Control of volume per atom in SiGe5N8 (I-4) by biaxial strain in the (001) plane

In this example, runs with r2SCAN in the unnamed code are made at different settings of biaxial strain in the (001) plane until the volume per atom of SiGe5N8 (I-4) lies within 0.02 Å³ of 10.86 Å³. The setting can take only the values -1, 0, +1 and +2 %, and each run uses one of these.

The search starts at 0 %. The result there is 10.96 Å³. The value so far is too high. Since stretching a crystal usually gives it more volume, the next setting is −1 %, which gives 10.86 Å³. This agrees with the target of 10.86 Å³ to within the tolerance, which ends the search after two runs.